Search for a wanted in-plane Young's modulus among single layers

Among 10 single layers, the task is to find one with an in-plane Young's modulus of 68 N/m, within 1 N/m. The in-plane Young's modulus is calculated with PBEsol in the unnamed code, one candidate at a time. The following table gives the mean nearest-neighbour distance of the candidates, based on earlier calculations.

| candidate | mean nearest-neighbour distance (Å) |
|---|---|
| InSbTe3 | 2.9385 |
| Cd3ICl5 | 2.6633 |
| Sc2Sb2Te2SeS3 | 2.6643 |
| In6TeSe3S2 | 2.6086 |
| Ga6TeSe3S2 | 2.4246 |
| Ta2PdTe5 | 2.7118 |
| Al6TeSe3S2 | 2.4131 |
| Ga3In3Te2SeS3 | 2.5241 |
| GeTe | 2.6969 |
| Nb3SnS8 | 2.4736 |

Among single layers, a larger mean nearest-neighbour distance has mostly gone together with a lower in-plane Young's modulus in earlier results, and the search uses this to choose the next candidate.

Starting with Sc2Sb2Te2SeS3, the calculated in-plane Young's modulus is 66 N/m. The result is below the target. We therefore move to a crystal with a smaller mean nearest-neighbour distance, namely Cd3ICl5 (2.6633 Å), which gives 26 N/m. For Cd3ICl5, the value moved away from the target rather than toward it. The mean nearest-neighbour distance is therefore not all that counts, and the search goes on. Since the value is too low, the next choice is Al6TeSe3S2, with a smaller mean nearest-neighbour distance of 2.4131 Å. The result is 71 N/m. A straight line through the last two results puts the target at a mean nearest-neighbour distance of about 2.4298 Å. Of the candidates left, Ga6TeSe3S2 comes nearest, at 2.4246 Å, and it gives 72 N/m. The result for Ga6TeSe3S2 moved away from the target, against the rule of thumb, so the mean nearest-neighbour distance does not settle the matter on its own. The search continues. Since the value is too high, the next choice is Nb3SnS8, with a larger mean nearest-neighbour distance of 2.4736 Å. The result is 68 N/m. This crystal meets the requirement, and the search ends here.